# Finding the biaxial strain in the plane normal to [001] that gives BN (P6_3/mmc) a chosen pressure

We want to find the biaxial strain in the plane normal to [001] at which BN (P6_3/mmc) has a pressure of 14.32 GPa, with a tolerance of 1.00 GPa. To do this, we run PBEsol calculations in the unnamed plane-wave code at several settings. Keep in mind that the search is limited to the settings -3, -1.8, -1.2 and -0.6 %, because runs can only be carried out at these.

At -0.6 %, the starting point, the calculation yields 4.64 GPa. The result so far is too low. Since stretching a crystal lowers the pressure in it, the next setting should lie on the side that corrects this, so we ran -1.8 %, which gave 14.78 GPa. This result meets the target within the tolerance, so we stopped the search at this point. For exactly 14.32 GPa, interpolation between the runs points to roughly -1.746 %.